The question is which of 10 crystals that contain silicon has an elastic constant C44 of 244.0 GPa, to within 5.0 GPa. Candidates are calculated one after the other with PW91 in VASP.

Earlier calculations give the volume per atom of each candidate. The values are listed below.

| candidate | volume per atom (Å³) |
|---|---|
| HfSiC2 (P-4m2) | 13.247 |
| SiC (zinc blende) | 10.506 |
| Si6GeSn (R3m) | 22.558 |
| Ni3Si (Cu3Au type) | 10.814 |
| SiGe (zinc blende) | 22.120 |
| SiSn5 (P-3m1) | 33.887 |
| SiSn2Pb (P-4m2) | 33.811 |
| Si7Ge8Sn (P-4m2) | 22.996 |
| CrSi2 (P6_222) | 11.953 |
| SiGe5 (P-3m1) | 23.452 |

Among crystals that contain silicon, a larger volume per atom mostly goes with a smaller value of the elastic constant C44, according to earlier results. The search uses this relation.

1. The first candidate is Si6GeSn. Its elastic constant C44 comes out as 47.3 GPa.
2. Since the result is too low, a candidate with a smaller volume per atom is chosen. SiC has a volume per atom of 10.506 Å³ and gives 241.2 GPa.

With this result the sought crystal is found. The search is complete.